We search 12 crystals of space group P3m1 for one with a band gap of 1.90 eV. A deviation of up to 0.20 eV is accepted. Each candidate is calculated in turn with HSE06 in the unnamed plane-wave code.

For each candidate, earlier calculations provide the formation energy. The table collects these values.

<table>
<tr><th>candidate</th><th>formation energy (eV/atom)</th></tr>
<tr><td>Al2Ga4As3P3</td><td>-0.5300</td></tr>
<tr><td>MgHfN2</td><td>-1.4279</td></tr>
<tr><td>Rb2KNb3O9</td><td>-2.5343</td></tr>
<tr><td>CoNi2Mo2Si4</td><td>0.0056</td></tr>
<tr><td>Ti2Ta2CN</td><td>-1.0025</td></tr>
<tr><td>Nb2CoNi2Si4</td><td>-0.1557</td></tr>
<tr><td>ZrTaNb2N4</td><td>-1.3664</td></tr>
<tr><td>AgGaS2</td><td>-0.4807</td></tr>
<tr><td>MgTiN2</td><td>-1.2974</td></tr>
<tr><td>Rb2KTa2NbO9</td><td>-2.6206</td></tr>
<tr><td>MgZrN2</td><td>-1.3893</td></tr>
<tr><td>TiNb2GeC4</td><td>0.0622</td></tr>
</table>

For crystals of space group P3m1, earlier results link formation energy and band gap. When the formation energy is higher, the band gap is mostly smaller. This guides the search.

First, Rb2KTa2NbO9 is calculated. Its band gap is 3.95 eV. The value lies above the target. So the next candidate should have a higher formation energy. We take MgHfN2, whose formation energy is -1.4279 eV/atom. The result is 3.48 eV. The result is too high. The search moves to a higher formation energy. The next candidate is Al2Ga4As3P3, at -0.5300 eV/atom. It yields 1.82 eV. This crystal meets the target within the tolerance. No further candidates are needed.